# Selection among crystals that contain cadmium by isotopically pure lattice thermal conductivity at 300 K

The search covers 12 crystals that contain cadmium. Target: an isotopically pure lattice thermal conductivity at 300 K of 5.2 W/(m K), tolerance 0.6 W/(m K). Each candidate is calculated separately with r2SCAN in the unnamed code.

Transverse speed of sound for each candidate, from earlier calculations:

```
candidate    structure  transverse speed of sound (km/s)
CdSnAs2          I-42d                             2.142
CdHgSeS           Pmm2                             1.513
CdPbAs2          I-42d                             1.794
ZnCdSeS           Pmm2                             2.118
ZnCd3Te2Se2       P3m1                             1.634
ZnCdO2            P3m1                             1.993
CdGeAs2          I-42d                             2.374
ZnCdO2           P-4m2                             2.002
MgCdSeS           Pmm2                             2.091
Cd2HgS3           P3m1                             1.696
CdSe          wurtzite                             1.643
Mg2ZnCdO4         P3m1                             2.804
```

The choice of candidate follows a trend seen in earlier results for crystals that contain cadmium. There, a higher transverse speed of sound mostly comes with a higher isotopically pure lattice thermal conductivity at 300 K. CdSe is calculated first. Its isotopically pure lattice thermal conductivity at 300 K is 8.5 W/(m K). To bring the value down, a crystal with a lower transverse speed of sound is taken: CdHgSeS, at 1.513 km/s. Its result is 1.2 W/(m K). Joining the last two results by a straight line gives a transverse speed of sound of roughly 1.584 km/s for the target. The closest candidate left is ZnCd3Te2Se2, with 1.634 km/s. It gives 5.2 W/(m K). This crystal satisfies the requirement, so no further candidates are checked. Total: three runs.